Adjustment of strain along [001] under uniaxial stress to reach the required volume per atom of AlIn2N3 (Imm2)

Target: a volume per atom of 13.735 Å³ for AlIn2N3 (Imm2), tolerance 0.007 Å³. Variable: strain along [001] under uniaxial stress. Calculations: SevenNet-l3i5+D3(BJ) in SevenNet. Runs are available only at the following settings: -3.6, -2.4, -1.2 and 0 %.

The first run, at −1.2 %, gives 13.752 Å³. Stretching a crystal usually gives it more volume. With the value too high, this points to −3.6 % as the next setting. Result: 13.677 Å³. Results at −3.6 % and −1.2 % bracket the target. The next run is at −2.4 %, which lies between them, and gives 13.715 Å³. The results for the adjacent settings −2.4 % and −1.2 % enclose 13.735 Å³, yet each lies outside the tolerance. The closest result belongs to −1.2 % and amounts to 13.752 Å³. Joining the two results by a straight line gives an estimate of about −1.8 % for the target.

All runs described above are listed below in the order in which they were made.

| strain (%) | volume per atom (Å³) |
|---|---|
| −1.2 | 13.752 |
| −3.6 | 13.677 |
| −2.4 | 13.715 |